### Finding the right minimum direct gap among crystals that contain molybdenum

To find which of 10 crystals that contain molybdenum has a minimum direct gap of 1.22 eV within 0.03 eV, we run r2SCAN+D3(BJ) calculations in VASP, one candidate at a time.

The table below summarizes what earlier calculations give for the volume per atom of each candidate.

| candidate | volume per atom (Å³) |
|---|---|
| WMoSeS3 (Pm) | 18.55 |
| WMoTeSe3 (C2/m) | 21.75 |
| Hg2MoO4 (P2_1/c) | 17.60 |
| WMo3Se2S6 (Pmm2) | 18.55 |
| Mo2Se3S (P-3m1) | 19.79 |
| Mo2Se3S (Imm2) | 19.82 |
| W2MoSe2S4 (Cm) | 18.80 |
| Mo2TeS3 (P3m1) | 19.49 |
| W2Mo2Se3S5 (P3m1) | 18.85 |
| Mo2SeS3 (P3m1) | 18.47 |

The choice is guided by earlier results for crystals that contain molybdenum: those whose volume per atom is larger mostly have a minimum direct gap that is smaller.

1. The search opens with W2MoSe2S4, and its minimum direct gap is 1.52 eV.
2. Since the result is above the target, the next candidate should have a larger volume per atom. We pick Mo2Se3S (P-3m1) (19.79 Å³), which gives 1.47 eV.
3. With the result above the target, we try Mo2Se3S (Imm2), whose volume per atom of 19.82 Å³ is larger. Its result is 1.21 eV.

This is the crystal we were looking for, so the search stops here.